Among 10 crystals of space group Pm that contain nitrogen, we look for a crystal whose mean nearest-neighbour distance equals 2.101 Å within 0.020 Å. Each candidate is calculated in turn with PBE in CP2K 2026.2.

For every candidate, the mean atomic mass is already known and appears in the following table.

```
candidate	mean atomic mass (u)
La2Y2N3F3	55
YSc4In3N8	45
AlGaAsN	46
Zr2Hf2Nb2C3N3	67
Hf2Ge3SnN8	58
Hf3Si3N8	52
SiGe5N8	36
Ti3Si3N8	24
ZrHf3Nb2C3N3	74
Zr3Si3N8	34
```

In earlier results for crystals of space group Pm that contain nitrogen, the mean nearest-neighbour distance is mostly larger where the mean atomic mass is higher. This guides which candidate we examine next. The first candidate, SiGe5N8, gives 1.825 Å. This is too low, so we turn to a crystal with a higher mean atomic mass: La2Y2N3F3, with 55 u, gives 2.338 Å. A linear estimate from the last two points suggests a mean atomic mass near 46 u. The closest remaining candidate is AlGaAsN, at 46 u, giving 2.110 Å. The calculation for AlGaAsN gives 2.110 Å, which meets the target.